The aim was to find the strain along [1-100] under uniaxial stress at which AlGaSbAs (P3m1) attained a uniaxial stress of 0.308 GPa within 0.060 GPa. Calculations were performed with SevenNet-0+D3(BJ) in SevenNet. Only the settings -1, -0.5, +0.5 and +1 % were available for the calculations.

A first calculation was performed at -1 % and yielded -0.581 GPa. The value obtained so far was too low. Since more stretching needs more tensile stress, the search moved to +0.5 %, which gave 0.293 GPa. The target of 0.308 GPa was thus met within the tolerance, and no further runs were made.